Among 11 films that contain scandium, one with a minimum direct gap of 3.9 eV, within 0.1 eV, was sought. The minimum direct gap was calculated for one candidate at a time with VASP at the PBE level. Values of mean nearest-neighbour distance from earlier calculations are collected below for all candidates.

| candidate | crystal structure | film | mean nearest-neighbour distance (Å) |
|---|---|---|---|
| ScAlN2(110) | P4/mmm | 6.5 Å | 2.0772 |
| YSc4N5(010) | Immm | 6.9 Å | 2.2360 |
| ScCoTe(110) | half-Heusler | 10.7 Å | 2.5291 |
| Li3Sc2AlAs3I3(10-10) | P31m | 6.0 Å | 2.6167 |
| ScAl2GaO6(0001) | – | 9 Å, Sc at the surface | 1.8928 |
| YSc5N6(100) | C2/m | 6.9 Å | 2.2644 |
| ScNbO4(001) | I4_1/a | 8.0 Å | 1.9136 |
| Sc3Al2N5(010) | Immm | 6.6 Å | 2.1184 |
| Sc3AlIn2N6(100) | C2/m | 6.8 Å | 2.1584 |
| Sc4InN5(100) | I4/m | 10.8 Å | 2.1594 |
| Sc2TiSiO7(010) | Cm | 8.8 Å | 1.7841 |

In earlier results for films that contain scandium, candidates with a larger mean nearest-neighbour distance mostly showed a smaller minimum direct gap. The search is directed accordingly.

1. The first candidate was Sc3AlIn2N6(100), for which a minimum direct gap of 1.7 eV was obtained.
2. Since the last result was too low, a candidate with a smaller mean nearest-neighbour distance was taken. For Sc2TiSiO7(010) (1.7841 Å), 3.8 eV was obtained.

This crystal is therefore the one that was sought, and the search is ended.